## Finding the share of Ge replaced by Si that gives VMoGe4 (Cmme) a chosen lattice parameter b

We want to find the share of Ge replaced by Si at which the lattice parameter b of VMoGe4 (Cmme) comes to 7.841 Å, to within 0.020 Å, and use r2SCAN calculations in the unnamed plane-wave code for this purpose. Runs exist for 0, 25, 50, 87.5 and 100 % and for no other settings, so the question has to be answered on this grid.

At 25 %, the starting point, the result is 8.089 Å. That is too high, and a single run does not show which way to move, so a second run follows at 87.5 %. It gives 7.835 Å. With this value inside the tolerance, the search is complete after two runs.